# Finding the biaxial strain in the (100) plane that gives ZrHf2TiSe8 (P2) a chosen volume per atom

At what biaxial strain in the (100) plane does the volume per atom of ZrHf2TiSe8 (P2) reach 23.8 Å³, to within 0.1 Å³? We answer this with calculations using rev-vdW-DF2 in VASP. Only the settings -1.6, -0.8, 0, +0.8 and +1.6 % are open to calculation, and no values in between can be tried.

The search opens with a run at +0.8 %, which gives 24.4 Å³. So far the value is too high. Physics gives a clear hint here: stretching a crystal usually gives it more volume. Following that hint, we move to 0 % and obtain 24.1 Å³. The last two points, joined by a straight line, reach the target at about -0.80 %. At -0.8 %, the nearest setting, the result is 23.8 Å³. That is close enough to the target of 23.8 Å³, so we stop.

For reference, every run from the steps above is collected in the following table, in the order in which it was made.

| strain (%) | volume per atom (Å³) |
|---|---|
| 0.8 | 24.4 |
| 0 | 24.1 |
| -0.8 | 23.8 |